For AlGaIn2Se3S (P3m1), the question is which strain along [1-100] under uniaxial stress gives a mean nearest-neighbour distance of 2.5286 Å within 0.0007 Å. It is answered with PBE+D3(BJ) calculations, run in VASP 6.6.1. For this question the available settings are -1.6, -0.8, 0, +0.8 and +1.6 %. No other values can be computed.

At 0 %, the first run yields 2.5349 Å. Here the value is too high, and stretching a crystal usually moves its atoms apart. This points to -1.6 % as the next setting, which yields 2.5235 Å. A straight line through the last two runs reaches the target at about -0.88 %. The nearest available setting is -0.8 %, which gives 2.5291 Å. This is within the tolerance of the target, so the search ends after three runs.